At which biaxial strain in the (110) plane does the Fermi velocity of Mn2Al (I4/mmm) reach 2.226 ×10⁵ m/s, within 0.004 ×10⁵ m/s? To answer this I ran calculations with r2SCAN in the unnamed code. As it stands, we can compute results at -1, -0.5, 0, +0.5 and +1 % and at no other settings.

A first run at 0 % gave a value of 2.259 ×10⁵ m/s.
The result is too high, but a single run cannot indicate the direction. A second run at +0.5 % gave 2.234 ×10⁵ m/s.
The last step went the right way but not far enough, so I went further, to +1 %. It gave 2.215 ×10⁵ m/s.
Neither +0.5 % nor +1 % gives a result within the tolerance, although these two settings are neighbours and their results lie on either side of 2.226 ×10⁵ m/s. Of the two, +0.5 % comes closest with 2.234 ×10⁵ m/s. Interpolating linearly between them would put 2.226 ×10⁵ m/s at about +0.71 %.